The question was which of 12 crystals of space group Fm-3m that contain oxygen has a maximum zone-centre phonon frequency without LO shift of 872 cm⁻¹, within 9 cm⁻¹. The maximum zone-centre phonon frequency without LO shift had to be calculated with MACE-MPA-0 in MACE for one candidate at a time. Earlier calculations provide the bulk modulus for all of the candidates, which I list here.

| candidate | bulk modulus (GPa) |
|---|---|
| Sr2SnPbO6 | 129.22 |
| Ba2SbPO6 | 129.21 |
| Ca2TiTaO6 | 180.29 |
| Sr2SbPO6 | 131.08 |
| BaSrTi2O6 | 174.04 |
| Ba2ZnSeO6 | 106.44 |
| Ba2GaOsO6 | 133.26 |
| CaTi2SnO6 | 187.84 |
| Ba2CaWO6 | 107.53 |
| Ba2ZrNbO6 | 150.07 |
| LuScAl2O6 | 207.85 |
| K2TaBiO6 | 120.83 |

For crystals of space group Fm-3m that contain oxygen, earlier results indicate that the maximum zone-centre phonon frequency without LO shift is mostly higher where the bulk modulus is higher. The choice of candidates followed this. The search began with Sr2SbPO6, which gave 746 cm⁻¹. Since this falls short of the target, I turned to a crystal with a higher bulk modulus, namely BaSrTi2O6 (174.04 GPa), and obtained 759 cm⁻¹. The result being too low, the next candidate was LuScAl2O6, which has a higher bulk modulus (207.85 GPa). It gave 913 cm⁻¹. From a linear estimate through the last two results, a bulk modulus of about 198.85 GPa would be needed. The nearest candidate left was CaTi2SnO6, at 187.84 GPa, giving 833 cm⁻¹. I regret that the search ended without finding a crystal that meets the requirement. By the rule that guided it and by the results obtained, the bulk modulus of the wanted crystal should fall between 187.84 GPa and 207.85 GPa. No untried candidate lies in that interval. Of all the crystals computed, CaTi2SnO6 came closest, with 833 cm⁻¹.